For NaBr (rock salt), the share of Na replaced by Li giving a band gap of 6.019 eV, within 0.050 eV, is located through r2SCANh calculations in VASP. All structures had been relaxed with PBEsol before these calculations. The answer must come from runs at 0, 25, 50, 75 and 100 %, since these are the only settings that can be computed.

Run 1 is at 100 %: 6.685 eV.

The first run already used a setting at the end of the range, and its value came out too high. That leaves only the settings on one side of it, so the next run uses 50 %. It gives 5.991 eV. This is close enough to 6.019 eV. The search is complete.